Our question concerns ZrTe (Pnma): for which thickness of a film with (001) faces is its density of states near the Fermi level equal to 1.563 states/eV per atom, within a tolerance of 0.040 states/eV per atom? We answer it by calculation, using Quantum ESPRESSO 7.5 with PBE. In the present case, a calculation can be run at 3.5, 7, 10.5 and 14.1 Å only.

A first calculation is made at 14.1 Å. The result is 0.810 states/eV per atom. With the first run at an end of the range and its result too low, the remaining candidates lie on one side. 7 Å is run next and gives 0.910 states/eV per atom. The last step went in the right direction but not far enough, so we go further, to 3.5 Å. This gives 1.559 states/eV per atom. Since this value is close enough to the target of 1.563 states/eV per atom, the search is complete. It took three runs.